Our question concerns CdHgS2 (P3m1): for which biaxial strain in the (0001) plane is its maximum zone-centre phonon frequency without LO shift equal to 285.05 cm⁻¹, within a tolerance of 0.90 cm⁻¹? We answer it by calculation, using VASP 6.6.1 with PBEsol. In the present case, a calculation can be run at -1.2, 0, +1.2 and +2.4 % only.

Our starting point is 0 %, which gives 291.05 cm⁻¹. The value is above the target, but one run alone does not show which way to move. A second run at +1.2 % yields 285.35 cm⁻¹. This lies within the tolerance, and we stop the search at this point.